## Choosing the biaxial strain in the (0001) plane at which GaInAs2 (P3m1) attains a required volume per atom

At which biaxial strain in the (0001) plane does the volume per atom of GaInAs2 (P3m1) reach 26.147 Å³, to within 0.030 Å³? Calculations with PET-OMat-S in UPET are used to find out. Only the settings -1.5, -1, -0.5 and 0 % are available for calculation.

We begin at 0 %, which gives 26.765 Å³.
The value so far is too high. Since stretching a crystal usually gives it more volume, the next setting to try is -1 %, which gives 26.336 Å³.
The last two points, joined by a straight line, reach the target at about -1.44 %. The closest available setting, -1.5 %, gives 26.127 Å³.
This is within the tolerance of the target, and the search is complete.